Our target is a maximum zone-centre phonon frequency without LO shift of 364 cm⁻¹ for GePBr (P6_3mc), with a tolerance of 1 cm⁻¹. The quantity to vary is the pressure. Calculations are done with r2SCAN+D3(BJ) in VASP 6.6.1. Only the settings 0, 1, 2 and 3 GPa are available for the calculations.

Start with a run at 0 GPa. This gives 361 cm⁻¹. A first result below the target at the outermost setting leaves only one direction open. The search therefore turns to 2 GPa and finds 368 cm⁻¹.

From the last two points, a straight line predicts the target at roughly 0.9 GPa. We choose 1 GPa, which is closest. The result is 364 cm⁻¹. This is within the tolerance. The search ends here.

All runs from this exercise are collected in the following table. The order is the order of calculation.

| pressure (GPa) | max. phonon at Γ, no LO shift (cm⁻¹) |
|---|---|
| 0 | 361 |
| 2 | 368 |
| 1 | 364 |